### Finding the pressure that gives Ge3Sn3As8 (R-3m) a chosen density

The question here is at which pressure the density of Ge3Sn3As8 (R-3m) reaches 5.77 g/cm³, to within 0.01 g/cm³. We answer it with r2SCAN+D3(BJ)-ATM calculations in the unnamed plane-wave code. The available settings are 0, 0.5, 1 and 2 GPa. Any answer therefore has to be one of these values.

Our first calculation is at 0 GPa. The result is 5.75 g/cm³. The result so far is too low. Since pressure raises the density, the next setting should lie on the side that corrects this, so we ran 1 GPa, which gave 5.84 g/cm³.

With the target between the values found at 0 GPa and 1 GPa, 0.5 GPa is a sensible next choice, as it lies between them. It yields 5.80 g/cm³. We were not able to reach the target within the tolerance. It lies between the results for 0 GPa and 0.5 GPa, two neighbouring settings, and no setting exists between them. The best we can report is 0 GPa, with 5.75 g/cm³. A linear estimate places the target of 5.77 g/cm³ at about 0.20 GPa.